### Minimum direct gap across crystals of space group R-3: locating a wanted value

Among 10 crystals of space group R-3, we want one with a minimum direct gap of 2.6 eV, give or take 0.1 eV. The calculations use PBE+U in SIESTA and treat one candidate per run. Before these calculations, the structures had been relaxed with PBEsol.

The table below lists the mean atomic mass of each candidate, which is already known.

| candidate | mean atomic mass (u) |
|---|---|
| Ba2TaBiO6 | 76.06 |
| Li2TaVO6 | 34.18 |
| CdTiO3 | 41.65 |
| Li2TaNbO6 | 38.37 |
| Ba2LaTaO6 | 69.05 |
| Li2TaAsO6 | 36.57 |
| Li2TaSbO6 | 41.26 |
| AlCoO3 | 26.78 |
| TiMnO3 | 30.16 |
| ZrCdO3 | 50.33 |

Among crystals of space group R-3, a higher mean atomic mass has mostly gone with a larger minimum direct gap in earlier results, and the search uses this to choose the next candidate. The search begins with CdTiO3, whose minimum direct gap is 3.3 eV. The result is above the target. We move to a crystal with a lower mean atomic mass, AlCoO3 at 26.78 u, and obtain 2.6 eV. That settles it after two runs: this crystal is the one we were looking for.